Goal: find among 10 crystals that contain strontium one with a formation energy of -0.78 eV/atom within 0.10 eV/atom. Candidates are calculated one after another using PBEsol in VASP 6.6.1. Known volumes per atom from earlier calculations, listed by candidate:

| candidate | structure | volume per atom (Å³) |
|---|---|---|
| Sr2In3As3 | P4mm | 25.551 |
| BaSrCdAs2 | P3m1 | 29.856 |
| SrMg2Si2 | P-3m1 | 25.387 |
| Sr2ZrSnO6 | P4/m | 13.551 |
| BaSrHgP2 | P3m1 | 28.276 |
| SrLaSn8 | Amm2 | 27.392 |
| SrZnSi2O6 | C2/c | 11.656 |
| Sr2HfSiO6 | Fm-3m | 11.489 |
| SrO | zinc blende | 21.412 |
| SrCaH4 | Pmn2_1 | 12.863 |

Known trend for crystals that contain strontium: volume per atom and formation energy mostly rise together. The choice of candidates follows this. Candidate 1 is SrZnSi2O6. The calculated formation energy is -2.71 eV/atom. The value is too low, so the search moves to a larger volume per atom. SrO has 21.412 Å³, and its result is -2.65 eV/atom. That is too low. Next comes a crystal with a larger volume per atom: BaSrCdAs2, at 29.856 Å³. It gives -0.81 eV/atom. This is the crystal the search was for. The search ends.